# Which of the point defects in crystals that contain arsenic has the change in volume per atom we want?

There are 10 point defects in crystals that contain arsenic to choose from, and the target is a change in volume per atom of 1.327 %, within 0.100 %. Each candidate gets its own PBE calculation in the unnamed plane-wave code.

The table below lists the distance to the site's neighbours of each candidate, taken from earlier calculations.

| candidate | crystal structure | defect | mean distance to neighbours (Å) |
|---|---|---|---|
| Nb4As3P | C2 | Se-doped, cell of 32 atoms | 2.6112 |
| BaPd2As2 | I4/mmm | K-doped, cell of 25 atoms | 3.5461 |
| Ga2SbAs | P-4m2 | Te-doped, cell of 32 atoms | 2.7574 |
| Ga2In2AsP3 | Cmm2 | Te-doped, cell of 32 atoms | 2.7986 |
| SrAuAs | Cmcm | Si-doped, +3% biaxial strain in the (10-10) plane, cell of 24 atoms | 2.4655 |
| AlGa2As2N | Pm | Zn-doped, cell of 24 atoms | 2.3773 |
| ZnSnAs2 | P-4m2 | Bi-doped, cell of 32 atoms | 2.8584 |
| Ga7Sb6As | R3m | P-doped, cell of 42 atoms | 2.4514 |
| Zr2As3P | Pm | 25% Hf | 2.8237 |
| AlIn5As2P4 | Cm | Pb-doped, cell of 36 atoms | 2.7462 |

For point defects in crystals that contain arsenic, earlier calculations suggest that the change in volume per atom is mostly larger when the distance to the site's neighbours is larger. The choice of candidates follows that trend.

The search starts with Zn-doped AlGa2As2N, which gives -0.728 %. Since the value is below the target, Pb-doped AlIn5As2P4 follows, its distance to the site's neighbours of 2.7462 Å being larger. It returns 1.503 %. Above the target, then. Next in line is Se-doped Nb4As3P, chosen for its smaller distance to the site's neighbours of 2.6112 Å, and it gives 0.003 %. In the end, no crystal turned up. Between 2.6112 Å and 2.7462 Å is where the distance to the site's neighbours of the sought crystal ought to fall, according to both the rule behind the search and the values obtained so far, but every candidate not yet tried lies outside that band. The best near miss was Pb-doped AlIn5As2P4, at 1.503 %.